We search for the biaxial strain in the (100) plane that brings the mean nearest-neighbour distance of WSi2 (I4/mmm) to 2.585 Å within 0.002 Å, using PBEsol in VASP 6.6.1. The available runs cover -1.5, -1, -0.5 and 0 % and no settings in between.

At 0 %, the first run yields 2.595 Å. The current result is too high, and stretching a crystal usually moves its atoms apart. The search therefore tries -0.5 % next and obtains 2.585 Å. This is close enough to 2.585 Å to meet the tolerance, so no further runs follow.